Ionisation energy among films with (010) faces

Among 11 films with (010) faces, one is sought whose ionisation energy equals 5.4 eV to within 0.1 eV. Candidates are calculated in turn with PBE, using GPAW.

Previous calculations have established the band gap of all candidates. The values are collected in the table that follows.

| candidate | crystal structure | film | band gap (eV) |
|---|---|---|---|
| Na2Te(010) | Pnma | 9.6 Å | 1.66 |
| CdSn2Te2Se(010) | P2_1/m | 8.8 Å | 0.68 |
| SiO2(010) | Pna2_1 | 14.3 Å | 3.78 |
| Li2ScBiS4(010) | C2/m | 3.8 Å | 2.86 |
| AlIn2As2P(010) | Cm | 4.2 Å | 1.81 |
| MgZn2O3(010) | Imm2 | 19.6 Å | 1.49 |
| B2AsN(010) | Cm | 4.2 Å | 0.45 |
| GeSe2O6(010) | P2_1/c | 7.0 Å | 3.27 |
| RbAuBr3(010) | C2/m | 7.5 Å | 1.23 |
| Sc3In2N5(010) | Immm | 4.6 Å | 1.42 |
| Ga5SbAs4(010) | Cm | 6.2 Å | 0.31 |

The choice follows a trend seen in earlier results for films with (010) faces, in which a larger band gap mostly goes with a higher ionisation energy. The first candidate is Sc3In2N5(010), for which the ionisation energy comes out as 4.0 eV. Being too low, this result points to a crystal with a larger band gap. The choice falls on Li2ScBiS4(010) (2.86 eV), which yields 5.8 eV. Since the value is too high, AlIn2As2P(010) is calculated next, its band gap (1.81 eV) being smaller. The result is 5.4 eV. This crystal therefore meets the requirement, and the search ends.